This example asks at which pressure the volume per atom of ZrTiSn2O6 (P4mm) equals 13.590 Å³, to within 0.060 Å³. We answer it by calculations in VASP with PBE. Calculations are available only at the following settings: 0, 2, 4 and 8 GPa.

At 0 GPa, the first calculation gives 14.334 Å³. The value so far is too high. Since pressure lowers the volume per atom, the next setting should lie on the side this indicates, so we try 2 GPa. It gives 13.867 Å³. From a straight line through the two most recent results, the target lies at about 3.2 GPa. So the next run is at 4 GPa, the nearest available setting. It gives 13.559 Å³. The result lies within the tolerance, so no further runs are needed.